# Searching crystals of three elements for a given band gap

I wanted to find, among 11 crystals of three elements, one with a band gap of 5.9 eV give or take 0.1 eV. Each candidate was calculated in turn with LDA in ABINIT.

The table below lists the mean nearest-neighbour distance of every candidate, as known from earlier calculations.

```json
[
  {"candidate": "LiZnAs", "structure": "half-Heusler", "mean nearest-neighbour distance (Å)": 2.509},
  {"candidate": "LiAgS", "structure": "half-Heusler", "mean nearest-neighbour distance (Å)": 2.521},
  {"candidate": "Mg3AsN", "structure": "Pm-3m", "mean nearest-neighbour distance (Å)": 2.252},
  {"candidate": "AlInAs2", "structure": "P3m1", "mean nearest-neighbour distance (Å)": 2.479},
  {"candidate": "HgPbO2", "structure": "R-3m", "mean nearest-neighbour distance (Å)": 2.085},
  {"candidate": "TaInPt", "structure": "half-Heusler", "mean nearest-neighbour distance (Å)": 2.658},
  {"candidate": "LiScPd2", "structure": "P4/mmm", "mean nearest-neighbour distance (Å)": 2.688},
  {"candidate": "Al2CuAg", "structure": "R3m", "mean nearest-neighbour distance (Å)": 2.583},
  {"candidate": "InIrAs", "structure": "half-Heusler", "mean nearest-neighbour distance (Å)": 2.646},
  {"candidate": "AlPO4", "structure": "P3_121", "mean nearest-neighbour distance (Å)": 1.555},
  {"candidate": "ZnAl2Se4", "structure": "I-4", "mean nearest-neighbour distance (Å)": 2.391}
]
```

In earlier results for crystals of three elements, the ones with a larger mean nearest-neighbour distance mostly had a smaller band gap, which is what I used here. For LiScPd2, my first candidate, the band gap is 0.0 eV. That is too low. The next candidate has a smaller mean nearest-neighbour distance. It is AlPO4, at 1.555 Å, and it gives 5.9 eV. That matches 5.9 eV, so this is the crystal I was after, found in two runs.